We want to find the biaxial strain in the (0001) plane at which Ca6MgTl (R-3m) has a density of 3.055 g/cm³, give or take 0.010 g/cm³. To find it, we run PBEsol calculations in VASP. The available settings are limited to -3, -1.5, 0, +1.5 and +3 %.

The first calculation is done at +3 %. It comes out at 2.795 g/cm³.
Our current value is too low, and stretching a crystal usually lowers its density. The search therefore moves to 0 %, which gives 2.943 g/cm³.
The last step went the right way but not far enough, so we go on to -3 %. It gives 3.086 g/cm³.
Since the runs at -3 % and 0 % bracket the target, the next run is at -1.5 %, in between. The result is 3.015 g/cm³.
The target of 3.055 g/cm³ sits between the results for -3 % and -1.5 %, two neighbouring settings, but neither comes within the tolerance. The search therefore ends with no setting found. The closer result belongs to -3 % at 3.086 g/cm³, and a straight line between the two gives about -2.3 % as the point where the target would be met.